## Finding the strain along [001] under uniaxial stress at which MgAlInO4 (Imma) reaches a target uniaxial stress

Calculations with PBEsol in VASP 6.6.1 are used to determine the strain along [001] under uniaxial stress at which the uniaxial stress of MgAlInO4 (Imma) equals 3.23 GPa, within a tolerance of 0.30 GPa. Runs are available at -2, -1, +1 and +2 % and at no other settings.

A first calculation is made at -1 %. The result is -1.49 GPa. Because the current value is too low and more stretching needs more tensile stress, the setting is moved accordingly. The run at +1 % gives 1.54 GPa. From the last two runs, a linear estimate gives about +2.1 %. The next run is made at +2 %, the setting closest to it, with the result 3.13 GPa. With this value the target of 3.23 GPa is met within the tolerance, and the search is finished.